### Searching crystals of the Cu3Au type for a wanted elastic constant C12

The question is which of 12 crystals of the Cu3Au type reaches an elastic constant C12 of 179 GPa within 7 GPa. Each candidate gets its own CHGNet 0.3.0 calculation in the chgnet package. Below is the mean nearest-neighbour distance of each candidate, taken from earlier calculations.

| candidate | mean nearest-neighbour distance (Å) |
|---|---|
| Ni3Sb | 2.6338 |
| YIn3 | 3.2891 |
| MgZr3 | 3.1717 |
| NbCo3 | 2.5827 |
| Fe3Sn | 2.7013 |
| NbRh3 | 2.7639 |
| ZnPt3 | 2.7815 |
| GdIn3 | 3.3051 |
| NbIr3 | 2.7822 |
| MnPt3 | 2.7826 |
| Ag3Hg | 2.9990 |
| LuIn3 | 3.2585 |

I rely on a trend seen in earlier results for crystals of the Cu3Au type: those with a larger mean nearest-neighbour distance mostly have a lower elastic constant C12.

1. My first calculation is for MnPt3. The result is 144 GPa.
2. The result is too low. Next is Ni3Sb, whose mean nearest-neighbour distance is smaller at 2.6338 Å, and it gives 175 GPa.

This crystal meets the target within the tolerance, and I stopped after two runs.